## Finding the pressure at which Se2C (Pa-3) reached the effective hole mass we wanted

We used VASP with r2SCAN+rVV10 to work out which pressure gave Se2C (Pa-3) an effective hole mass of 0.904 mₑ, allowing 0.030 mₑ either way. Only the settings 0, 1.5, 3 and 6 GPa are admissible for the calculations.

At 0 GPa, the starting point, the calculation gave 1.167 mₑ.

That first run, at the outermost setting, gave a value that was too high. Nothing lay past it, so we went the other way to 1.5 GPa, and the result was 0.901 mₑ.

This result was close enough to the target of 0.904 mₑ, and the search ended after two runs.